The aim is to find, among 13 crystals that contain gallium, a crystal with a formation energy of -0.4595 eV/atom, to within 0.0700 eV/atom. Each candidate is calculated in turn with PBE in CP2K. The table below lists the mean nearest-neighbour distance of every candidate, taken from earlier calculations.

<table>
<tr><th>candidate</th><th>structure</th><th>mean nearest-neighbour distance (Å)</th></tr>
<tr><td>GaInGeS4</td><td>I-4m2</td><td>2.49</td></tr>
<tr><td>GaGe</td><td>I-4m2</td><td>2.69</td></tr>
<tr><td>ScAlGaInS6</td><td>R3</td><td>2.45</td></tr>
<tr><td>Ga2MoO6</td><td>P4_2/mnm</td><td>1.94</td></tr>
<tr><td>CaZrGa2Si2</td><td>Imm2</td><td>2.57</td></tr>
<tr><td>ScGa2InN4</td><td>Pmmm</td><td>2.22</td></tr>
<tr><td>Ga2B3P2N3</td><td>Cm</td><td>1.74</td></tr>
<tr><td>GaInBi2</td><td>P4/mmm</td><td>3.33</td></tr>
<tr><td>YGaO3</td><td>C2/m</td><td>2.03</td></tr>
<tr><td>AlGaIn2O4</td><td>P-31m</td><td>2.05</td></tr>
<tr><td>GaBi3O6</td><td>R3</td><td>2.15</td></tr>
<tr><td>NbVGa6</td><td>C2/m</td><td>2.66</td></tr>
<tr><td>CaAl2Ga2</td><td>Imm2</td><td>2.72</td></tr>
</table>

I rely on a trend from earlier results for crystals that contain gallium: those whose mean nearest-neighbour distance is larger mostly have a formation energy that is higher.

1. First, GaBi3O6: -1.1007 eV/atom.
2. That is too low, so I turn to a crystal with a larger mean nearest-neighbour distance: GaInGeS4, at 2.49 Å. It gives -0.3245 eV/atom.
3. From a straight line through the two latest results, the target lies near a mean nearest-neighbour distance of 2.43 Å. ScAlGaInS6, with 2.45 Å, is closest and gives -1.0215 eV/atom.

Search ended without a match. The results and the guiding rule point to a mean nearest-neighbour distance between 2.45 Å and 2.49 Å, but none of the remaining candidates falls in that interval. Closest result: GaInGeS4, with -0.3245 eV/atom.